## Determination of the share of Br replaced by I that yields a prescribed lattice parameter a in MgFeBr3Cl (single layer)

For MgFeBr3Cl (single layer), the share of Br replaced by I giving a lattice parameter a of 3.9020 Å within 0.0100 Å is searched for, using PBEsol as implemented in VASP. The settings considered here are restricted to 0, 66.7, 83.3 and 100 %.

A first calculation at 83.3 % gives 3.8653 Å.

This value is too low, and a single run does not show in which direction to proceed, so a second run is made at 100 %. It gives 3.9015 Å.

This lies within the tolerance, and the search was concluded after two runs.